I searched 14 films with (100) faces that contain nitrogen for a minimum direct gap of 2.28 eV, with a tolerance of 0.09 eV, calculating one candidate at a time with PBEsol in VASP 6.6.1.

Here is the mean nearest-neighbour distance for each candidate, taken from earlier calculations:

```
candidate          crystal structure                     film  mean nearest-neighbour distance (Å)
CsCNO(100)                      Pnma                   11.7 Å                                 1.67
NbNO(100)                     I4_1md                    3.9 Å                                 1.92
AlGa2As2N(100)                 I-4m2                    3.7 Å                                 2.14
In5P3N2(100)                    Imm2                    7.8 Å                                 2.27
GaAlN2(100)                   Pca2_1                   10.9 Å                                 1.85
Al2GaN3(100)                  Cmc2_1                    9.4 Å                                 1.85
Sc3AlN4(100)                  I4/mmm                    4.4 Å                                 2.05
YSc2In3N6(100)                  C2/m                   20.9 Å                                 2.26
YScInN3(100)                    C2/m                    9.8 Å                                 2.15
Sc3Al2N5(100)                   C2/m                   17.7 Å                                 2.03
Ga2InN3(100)                  Cmc2_1                   14.9 Å                                 1.95
Sc2AlN3(100)                  Cmc2_1                   16.0 Å                                 1.97
Ga2AsN(100)                   Pmn2_1                    3.6 Å                                 1.99
Si2Ge2AsN3O2(100)                  –  10 Å, As at the surface                                 1.75
```

In earlier results for films with (100) faces that contain nitrogen, the ones with a larger mean nearest-neighbour distance mostly had a smaller minimum direct gap, which is what I used here. First I calculated NbNO(100) and got 1.97 eV. The value is too low, so GaAlN2(100) is tried next for its smaller mean nearest-neighbour distance of 1.85 Å. It gives 2.27 eV. So this is the crystal I was looking for.